At which pressure does the lattice parameter a of Li2S (antifluorite) reach 5.499 Å, within 0.020 Å? We answer this with PBEsol calculations in Quantum ESPRESSO. Runs are only possible at the following settings: 0, 1.5, 3 and 6 GPa.

The search begins at 0 GPa, with a result of 5.655 Å.

It is well established that pressure usually shortens the lattice parameters. With the current value too high, the sensible next choice is 3 GPa, and it yields 5.537 Å.

The step helped, though not enough. Continuing to 6 GPa gives 5.444 Å.

The search ends without a setting that meets the tolerance. The target of 5.499 Å lies between the results for 3 GPa and 6 GPa, two neighbouring settings, but neither is close enough. The nearer of the two is 3 GPa, with 5.537 Å, and a straight line between the two results reaches the target at about 4.2 GPa.

The runs discussed so far are gathered below, listed in the sequence in which they were done.

| pressure (GPa) | a (Å) |
|---|---|
| 0 | 5.655 |
| 3 | 5.537 |
| 6 | 5.444 |